Among 9 crystals of space group Imm2, a crystal is sought whose volume per atom equals 22.9 Å³ to within 0.7 Å³. Candidates are calculated one after the other with PBEsol in GPAW. The following table gives the mean atomic mass of every candidate, which is known in advance.

```
candidate	mean atomic mass (u)
MgCd2S3	57.6
BaAl2Ga2	66.1
Al4GaSb5	78.6
ZnSiO3	28.3
GaIn4As5	90.4
Si4GeC	32.8
Ga3In2As5	81.3
CsRbSnIBr5	95.9
GaIn4Sb5	113.8
```

In earlier results for crystals of space group Imm2, the mean atomic mass and the volume per atom mostly rise together: a higher mean atomic mass goes with a larger volume per atom. This is used to select candidates. The first crystal calculated is ZnSiO3, with the result 8.8 Å³. This is too low, so a crystal with a higher mean atomic mass is taken next: Al4GaSb5, whose mean atomic mass is 78.6 u. It gives 29.0 Å³. A straight line through the last two results puts the target at a mean atomic mass of about 63.4 u. Of those left, BaAl2Ga2 comes nearest (66.1 u), and it gives 22.5 Å³. Having reached the target after three runs, the search ends with this crystal.